There are 11 crystals of space group Cm to choose from. The target is a minimum direct gap of 0.6 eV, with a tolerance of 0.1 eV. The candidates are calculated one after another with HSE06 in VASP 6.6.1. Before these calculations, all structures were relaxed with r2SCAN. The table below shows the known mean atomic mass of each candidate.

```
candidate,mean atomic mass (u)
InGe2SbTe5,113
MgCu2SiSe3S,56
ZrTi2Pb3O9,64
In2Se2S,84
Ga3SbAsP,73
Sc2Ge2Te3S2,76
ScGa3O6,35
Zr2HfGeO8,47
MgZrS3,42
AlGaW2S8,60
YScC3N6,23
```

Among crystals of space group Cm, a higher mean atomic mass mostly goes with a smaller minimum direct gap. This is known from earlier results. It helps us choose the next candidate. The first candidate is Ga3SbAsP. Its minimum direct gap comes out as 1.2 eV. This result is too high. So the next candidate should have a higher mean atomic mass. I chose In2Se2S, with a mean atomic mass of 84 u. It gives 1.3 eV. The result for In2Se2S moved away from the target, against the rule of thumb. So the mean atomic mass is not all that counts. The search continues. Since the value is too high, the search moves to a higher mean atomic mass. The next candidate is InGe2SbTe5, with 113 u. It gives 0.6 eV. The target of 0.6 eV is met within the tolerance. The search over crystals took three runs.